### Searching crystals that contain mercury for a target elastic constant C11

Using MACE 0.3.16 with MACE-MPA-0+D3(BJ), elastic constant C11 is calculated candidate by candidate to find which of 15 crystals that contain mercury reaches 74 GPa within 1 GPa. Earlier calculations give the formation energy of each candidate, as listed below.

| candidate | formation energy (eV/atom) |
|---|---|
| Hg3SeS2 (P3m1) | -0.198 |
| MgBeHg2S4 (P3m1) | -0.650 |
| Zn3Hg3SeS5 (P3m1) | -0.476 |
| Mg2Hg4Te3Se3 (P3m1) | -0.416 |
| Zn3Hg3Te5Se (P3m1) | -0.234 |
| Hg4Te3Se (R3m) | -0.112 |
| ZnHg4Te5 (I-4m2) | -0.145 |
| ZnHgS2 (R3m) | -0.503 |
| K2Hg2SbP (P-6m2) | -0.272 |
| Zn3Be2HgS6 (P3m1) | -0.768 |
| ZnHgS2 (P3m1) | -0.502 |
| Zn3Cd2HgTe6 (P3m1) | -0.308 |
| Zn3Cd2HgSe6 (P3m1) | -0.543 |
| ZnHgTeSe (R3m) | -0.275 |
| Cd3Hg2SeS4 (R3m) | -0.471 |

Among crystals that contain mercury, a higher formation energy has mostly gone with a lower elastic constant C11 in earlier results. The choice of candidates follows this trend. Starting with Zn3Hg3Te5Se yields 67 GPa. Since the value is too low, Zn3Cd2HgTe6 is tried next, having a lower formation energy of -0.308 eV/atom. It yields 66 GPa. The result for Zn3Cd2HgTe6 moved away from the target, against the rule of thumb, so formation energy is not the only factor. The search continues. Next is Mg2Hg4Te3Se3, whose formation energy of -0.416 eV/atom is lower. Its result is 60 GPa. With Mg2Hg4Te3Se3, the rule of thumb based on formation energy fails, and the result moves away from the target. The search continues. A lower formation energy is needed, and Zn3Cd2HgSe6 (-0.543 eV/atom) is calculated next, returning 74 GPa. The result matches the target of 74 GPa, so this crystal is the one sought.